For BP (zinc blende), we search for the pressure that gives a linear thermal expansion coefficient at 300 K of 3.1 ×10⁻⁶/K within 0.1 ×10⁻⁶/K. The runs use PBE in Quantum ESPRESSO. Calculations are available only at 0, 5, 10 and 20 GPa.

A first run at 10 GPa yields 2.2 ×10⁻⁶/K.

Too low so far. With one run, the way is unclear. We test 0 GPa, which gives 3.1 ×10⁻⁶/K.

This value is close enough to 3.1 ×10⁻⁶/K. The search is complete after two runs.